## Locating a wanted effective electron mass among crystals that contain selenium

One candidate at a time, calculations with PBEsol in VASP 6.6.1 determine the effective electron mass until one of 14 crystals that contain selenium gives 0.342 mₑ within 0.030 mₑ. For each candidate, the minimum direct gap is already known from earlier calculations:

```
candidate          minimum direct gap (eV)
NaGaSe2 (I4/mcm)                      1.66
ZrHfSe2S2 (C2)                        1.95
MgZn2CdSe4 (Cm)                       1.18
Cd6TeSe3S2 (C2)                       0.54
MgZn3Se4 (Cm)                         1.44
Li2ZrSeO6 (R3)                        2.66
Li2AlInSe4 (I-4)                      2.16
K2Sn2Se5 (C2/c)                       1.14
RbMg2AsSe (I-4m2)                     0.66
Mg3CdTe3Se (Pmm2)                     1.61
Mg5Te3Se2 (I-4m2)                     1.98
Mg3ZnSeS3 (Pmm2)                      2.53
Zn4CdSe5 (I-4m2)                      0.99
Zn2Cd2TeSe3 (Pm)                      0.68
```

Earlier results for crystals that contain selenium show that those with a larger minimum direct gap mostly have a larger effective electron mass. This guides the choice of candidates.

The first candidate is Li2ZrSeO6. Its effective electron mass is 0.857 mₑ.

Since the value lies above the target, the search picks MgZn3Se4, whose minimum direct gap of 1.44 eV is smaller. It gives 0.113 mₑ.

By a linear estimate, the target corresponds to a minimum direct gap of about 1.82 eV. Of the candidates left, ZrHfSe2S2 with 1.95 eV comes closest and returns 1.047 mₑ.

The last two results, joined by a straight line, point to a minimum direct gap of about 1.57 eV. Mg3CdTe3Se (1.61 eV) lies nearest and gives 0.156 mₑ.

A straight line through the last two results puts the target at a minimum direct gap of about 1.68 eV. Among the remaining candidates, NaGaSe2 comes nearest (1.66 eV) and gives 0.322 mₑ.

NaGaSe2 gives 0.322 mₑ and thus meets the target. This ends the search after five runs.